We are looking among 13 crystals that contain nickel for one with a net spin moment per atom of 1.24 μB, give or take 0.05 μB. Candidates are calculated one by one with optB88-vdW in SIESTA. We did not relax the structures in this step. That had already been done with PBE. We already have the density of states near the Fermi level of every candidate from earlier calculations. The table sums it up.

| candidate | structure | DOS within 0.2 eV of the Fermi level (states/eV per atom) |
|---|---|---|
| Mn3CoNiPd | P4mm | 0.525 |
| Ni3Ir | R-3m | 1.808 |
| MnFe3Ni3Pd | P4mm | 0.770 |
| MnCo2Ni | P4mm | 1.445 |
| Fe3CoNiPd | P4mm | 1.109 |
| Ni5Pt | P2/m | 1.681 |
| Co2Ni2PdPt3 | Pmm2 | 1.463 |
| FeNi4 | C2/m | 1.253 |
| FeCo3Ni4 | P2/m | 1.125 |
| MnFeNi2 | Pmmm | 0.893 |
| Ni3Pt | P2/m | 1.409 |
| Mn2Ni2N | Cmmm | 0.741 |
| Co3Ni4Ag | P2/m | 1.331 |

The choice is guided by earlier results for crystals that contain nickel, where a higher density of states near the Fermi level usually came with a smaller net spin moment per atom.

We start with MnCo2Ni. Its net spin moment per atom is 0.91 μB. Below target, so on to FeCo3Ni4, where the density of states near the Fermi level is lower (1.125 states/eV per atom). It gives 1.24 μB. This is the crystal we were looking for, so the search stops after two runs.